Below, 10 sulfur-doped crystals are examined one at a time until one has a change in volume per atom within 0.10 % of 1.75 %. Each change in volume per atom is calculated with GFN1-xTB in tblite.

Earlier calculations provide the distance to the site's neighbours for all candidates. They are collected here.

| candidate | crystal structure | defect | mean distance to neighbours (Å) |
|---|---|---|---|
| GaAs | wurtzite | S-doped, −1.2% biaxial strain in the (0001) plane, cell of 72 atoms | 2.50 |
| Ti4C3N | R-3m | S-doped, cell of 32 atoms | 2.31 |
| AlGa2AsP2 | P3m1 | S-doped, cell of 24 atoms | 2.48 |
| In5As4P | R3m | S-doped, cell of 30 atoms | 2.61 |
| SiSn | Pmma | S-doped, cell of 32 atoms | 2.58 |
| In6SbAs5 | P3m1 | S-doped, cell of 36 atoms | 2.61 |
| AgCl | rock salt | S-doped, cell of 32 atoms | 2.59 |
| Al3In2As3P2 | R3m | S-doped, cell of 30 atoms | 2.40 |
| AlGa5As6 | R3 | S-doped, cell of 24 atoms | 2.49 |
| Ga4As3P | P-43m | S-doped, cell of 32 atoms | 2.53 |

Earlier results for sulfur-doped crystals show that those with a larger distance to the site's neighbours mostly have a smaller change in volume per atom. This guides the choice of the next candidate.

1. For the first candidate, S-doped AgCl, the change in volume per atom comes out as -0.72 %.
2. The value lies below the target. The next candidate, S-doped AlGa2AsP2, has a smaller distance to the site's neighbours of 2.48 Å and yields 1.73 %.

This crystal is the one the search was for. It took two runs to find it.